A search among films that contain oxygen for a given electron affinity

The following question is considered: which of 10 films that contain oxygen has an electron affinity of 4.02 eV, within 0.10 eV? The electron affinity is obtained with PBEsol in Quantum ESPRESSO, one candidate after another.

Earlier calculations provide the band gap for every candidate. These values are collected in the following table.

```json
[
  {"candidate": "MgTiO3(11-20)", "crystal structure": "R-3", "film": "10.1 Å", "band gap (eV)": 2.955},
  {"candidate": "AlGaHgO4(11-20)", "crystal structure": "R3m", "film": "7.8 Å", "band gap (eV)": 1.272},
  {"candidate": "AlInO3(11-20)", "crystal structure": "R3c", "film": "5.2 Å", "band gap (eV)": 1.673},
  {"candidate": "Sc2HfGeO7(010)", "crystal structure": "Cm", "film": "13.2 Å", "band gap (eV)": 3.928},
  {"candidate": "Na2O(111)", "crystal structure": "–", "film": "13 Å, Na at the surface", "band gap (eV)": 1.679},
  {"candidate": "Sc2O3(11-20)", "crystal structure": "R3m", "film": "10.2 Å", "band gap (eV)": 3.803},
  {"candidate": "TaCuO3(11-20)", "crystal structure": "R-3c", "film": "7.8 Å", "band gap (eV)": 1.372},
  {"candidate": "Zr2SeO3(100)", "crystal structure": "–", "film": "10 Å, Se at the surface", "band gap (eV)": 0.617},
  {"candidate": "ZrO2(001)", "crystal structure": "Pnma", "film": "9.7 Å", "band gap (eV)": 3.429},
  {"candidate": "HfGeO4(010)", "crystal structure": "P2_1/m", "film": "7.8 Å", "band gap (eV)": 3.976}
]
```

The choice is guided by a trend seen in earlier results for films that contain oxygen: among them, a larger band gap mostly goes with a smaller electron affinity.

As the first candidate, AlGaHgO4(11-20) is taken. Its electron affinity comes out as 5.47 eV. To lower the result, a crystal with a larger band gap is required, and MgTiO3(11-20), with 2.955 eV, is selected. It gives 3.94 eV. The search is concluded with MgTiO3(11-20), whose value of 3.94 eV satisfies the target of 4.02 eV.